Among 9 crystals that contain lithium, the search looks for one with a Debye temperature of 205.3 K, within 9.0 K. Each candidate is calculated separately with PBEsol in GPAW.

Each candidate's mean atomic mass is available in advance and appears in the table below.

```
candidate              mean atomic mass (u)
Li2Pt (P6/mmm)                        69.65
BaLiBi (P6_3/mmc)                    117.75
LiCdBi (half-Heusler)                109.44
LiIn2Pt (Heusler)                    107.92
Li9BiSb2 (Immm)                       42.91
LiGaGe (half-Heusler)                 49.76
Li2TiAl (Heusler)                     22.18
KLi2Sb (Heusler)                      43.68
LiMg (P4/mmm)                         15.62
```

Earlier results for crystals that contain lithium show that those with a higher mean atomic mass mostly have a lower Debye temperature. The search uses this to choose the next candidate.

1. The first run, for LiIn2Pt, yields a Debye temperature of 239.2 K.
2. Too high. The next candidate, BaLiBi, has a higher mean atomic mass of 117.75 u and gives 201.4 K.

With this value inside the tolerance, the crystal is the one sought, and the workflow finishes after two runs.